# Finding the strain along [010] under uniaxial stress that gives NaLaZn2Cd2P4 (Pm) the wanted minimum direct gap

At which strain along [010] under uniaxial stress does NaLaZn2Cd2P4 (Pm) have a minimum direct gap of 0.663 eV? We accept a deviation of 0.008 eV. The calculations use PBEsol in SIESTA 5.4.2. You can run the calculation at 0, +1, +2 and +3 %, but at no other setting.

Run 1 is at 0 %. We get 0.710 eV. The first run used the setting at one end of the range, and its value is too high. Only settings on one side are left. The next run uses +2 %. It gives 0.603 eV. A linear estimate from the last two runs gives about +0.9 %. The nearest setting available is +1 %. There we get 0.660 eV. This is within the tolerance, so the search ends.